This search concerns Mn2P2O7 (P2_1/c). We want the biaxial strain in the (001) plane at which its density is 3.98 g/cm³, within 0.01 g/cm³. All runs use LDA in VASP. Pick the setting from this list: -1.6, -0.8, 0, +0.8 and +1.6 %. Other values cannot be run.

We start at -0.8 %. The result is 3.96 g/cm³. The current value is too low. Because stretching a crystal usually lowers its density, the next setting is -1.6 %. This run gives 3.98 g/cm³. We are close enough to 3.98 g/cm³ now, so we stop. In total we made two runs.